### Adjustment of biaxial strain in the (111) plane toward a set density for MgO (rock salt)

This search sought the biaxial strain in the (111) plane giving MgO (rock salt) a density of 3.72 g/cm³, within 0.01 g/cm³. All runs used PBEsol with Quantum ESPRESSO 7.5. Runs were possible only at -3.6, -2.4, -1.2 and 0 %.

At 0 %, the first run gave 3.57 g/cm³. It is known that stretching a crystal usually lowers its density. Because the current value was too low, -1.2 % was chosen next. It gave 3.64 g/cm³.

A linear estimate from the last two runs put the target near -2.6 %. The run at -2.4 %, the closest setting available, gave 3.72 g/cm³. As this lay within the tolerance, the search stopped here, having used three runs.